Which of 9 crystals of space group Pmmm has a longitudinal speed of sound of 4.9 km/s, within 0.1 km/s? I calculate the longitudinal speed of sound with PET-OMAD-S in UPET, one candidate at a time.

Earlier calculations provide the volume per atom for all candidates, as follows.

```
candidate,volume per atom (Å³)
Hf2TaNbSi4,16.3
Ti3TaSi4,14.6
TiTaRe2,15.3
Ta3Al5,16.0
SrCaSbI,34.5
HfTaB4,9.3
AlGaCu,15.9
Ti2CdPb,19.0
YSc2AlN4,11.3
```

In earlier results for crystals of space group Pmmm, the longitudinal speed of sound mostly went down when the volume per atom went up. This guides the search.

1. First I calculate HfTaB4 and get 6.6 km/s.
2. Too high, so I move to a larger volume per atom and pick Hf2TaNbSi4 (16.3 Å³). The result is 4.9 km/s.

This is the crystal I was looking for, so the search ends here.